Finding the biaxial strain in the (111) plane that gives AlRu (CsCl type) the wanted volume per atom

I need the biaxial strain in the (111) plane at which AlRu (CsCl type) has a volume per atom of 13.00 Å³, with a tolerance of 0.03 Å³. To find it I ran AM05 calculations in Quantum ESPRESSO 7.5 at several settings. Runs are available only at -1.5, -0.75, 0, +0.75 and +1.5 %.

Starting point: 0 %, with a result of 13.15 Å³.

The value so far is too high. Since stretching a crystal usually gives it more volume, I moved to -0.75 %, which gave 13.01 Å³.

The result is within tolerance of the target, so no further runs are needed. Total: two runs.